The aim is to find the number of layers at which Sn2SeS (Pmc2_1) has a band gap of 0.646 eV, to within 0.030 eV. Calculations were carried out with rev-vdW-DF2 in VASP 6.6.1. The available settings are limited to 1, 2, 3 and 4 layers.

The first run, at 2 layers, gives 0.919 eV.
This is above the target. Since a single run does not show which direction to take, a second run is made at 3 layers, giving 0.776 eV.
Continuing beyond the last setting to 4 layers gives 0.625 eV, as the previous step had not gone far enough.
This agrees with the target of 0.646 eV within the tolerance, and the search ends after three runs.